# Tuning the lattice parameter a of LaAl2 (cubic Laves) by pressure

At which pressure does the lattice parameter a of LaAl2 (cubic Laves) come to 7.8574 Å, within 0.0100 Å? We answer this with calculations using PET-OMAD-S in UPET 0.3.1. Only the settings 0, 1.5, 3, 4.5 and 6 GPa were available for the calculations.

We start at 6 GPa, which gives 7.8132 Å. The value so far is too low. Since pressure usually shortens the lattice parameters, the next setting should lie on the side that corrects this, so we try 3 GPa, which gives 7.9101 Å. Going by a straight line through the last two runs, the target lies at about 4.6 GPa. So the next run is at 4.5 GPa, the nearest possible setting, which gives 7.8596 Å. Since the result now agrees with the target within the tolerance, no further runs are needed.

The table below lists all the runs described above, in the order in which they were made.

```
pressure (GPa)   a (Å)
6               7.8132
3               7.9101
4.5             7.8596
```